### Screening aluminium-doped crystals by substitution energy

The task: find, among 10 aluminium-doped crystals, a crystal whose substitution energy equals 2.28 eV to within 0.07 eV. PET-OMat-S calculations in UPET handle one candidate at a time.

For each candidate, the table gives the change in volume per atom known from earlier calculations.

| candidate | crystal structure | defect | change in volume (%) |
|---|---|---|---|
| CdTe | zinc blende | Al-doped, cell of 32 atoms | -0.60 |
| Ga2S3 | P6_1 | Al-doped, cell of 30 atoms | -0.18 |
| KMn2As2 | I4/mmm | Al-doped, cell of 25 atoms | 0.44 |
| SiGe5Sn2 | I-4 | Al-doped, cell of 32 atoms | 0.59 |
| La3Si2 | P4/mbm | Al-doped, cell of 30 atoms | 0.87 |
| SiGe7 | P3m1 | Al-doped, cell of 32 atoms | 0.07 |
| CoNiSi2 | Pmmm | Al-doped, −3.6% biaxial strain in the (100) plane, cell of 32 atoms | 3.99 |
| HfGeSn2O8 | Immm | Al-doped, cell of 24 atoms | -2.96 |
| SiSn | R3m | Al-doped, cell of 30 atoms | -1.25 |
| GeSn | zinc blende | Al-doped, cell of 32 atoms | -1.49 |

For aluminium-doped crystals, earlier results link a larger change in volume per atom mostly to a higher substitution energy. We pick candidates with this in mind.

Al-doped CdTe comes first. Its substitution energy is 0.32 eV.

Since the value is too low, we choose Al-doped CoNiSi2, with a larger change in volume per atom of 3.99 %, and obtain 2.25 eV.

The result satisfies the target 2.28 eV, so the search ends here. It takes two runs.